## Finding a match for a given density in crystals that contain silver

Which of these 13 crystals that contain silver has a density of 2.978 g/cm³, within 0.200 g/cm³? We calculate the density one candidate at a time, using MACE-MPA-0 in MACE.

Candidates and their known mean atomic mass:

<table>
<tr><th>candidate</th><th>structure</th><th>mean atomic mass (u)</th></tr>
<tr><td>Mn2Ni3Ag3</td><td>P-4m2</td><td>76.20</td></tr>
<tr><td>InAgMo2O8</td><td>I-4</td><td>45.22</td></tr>
<tr><td>LiAgI2O6</td><td>P3</td><td>46.46</td></tr>
<tr><td>Li3Ag2BrCl4</td><td>R3m</td><td>45.83</td></tr>
<tr><td>TaAgO3</td><td>R-3c</td><td>67.36</td></tr>
<tr><td>Rb3Cr2AgO8</td><td>P-3m1</td><td>42.59</td></tr>
<tr><td>Ag2AuSn</td><td>Amm2</td><td>132.85</td></tr>
<tr><td>Ta2Ag2P3Cl3</td><td>Amm2</td><td>77.69</td></tr>
<tr><td>RbCuAgBr4</td><td>P4_2/mmc</td><td>82.36</td></tr>
<tr><td>Ag2F</td><td>CdI2 type</td><td>78.25</td></tr>
<tr><td>Li2AlAg</td><td>F-43m</td><td>37.18</td></tr>
<tr><td>Ag5PS4ICl</td><td>Pm</td><td>71.74</td></tr>
<tr><td>LiAg</td><td>CsCl type</td><td>57.41</td></tr>
</table>

Earlier results on crystals that contain silver are used here. In that group, the density is mostly higher where the mean atomic mass is higher.

Ag2AuSn is calculated first and gives 11.283 g/cm³. Above target. Next candidate: Li3Ag2BrCl4, whose mean atomic mass is lower at 45.83 u. Result: 3.056 g/cm³. That matches the target of 2.978 g/cm³. This is the crystal sought.